Finding the biaxial strain in the (0001) plane that gives TaN (P-62m) the wanted mean nearest-neighbour distance

We look for the biaxial strain in the (0001) plane that gives TaN (P-62m) a mean nearest-neighbour distance of 2.130 Å, within 0.002 Å, using PET-OMat-S calculations in UPET. Keep in mind that calculations are possible at 0, +1, +2 and +3 % only.

A first calculation at 0 % yields 2.095 Å. So far the result is too low, and it is known that stretching a crystal usually moves its atoms apart. The search therefore continues with +2 % and obtains 2.118 Å.

Drawing a straight line through the last two results gives an estimate of about +3.0 %. We run at +3 %, the nearest available setting, and get 2.130 Å. Since this is within the tolerance, no further runs are needed. In total the search took three runs.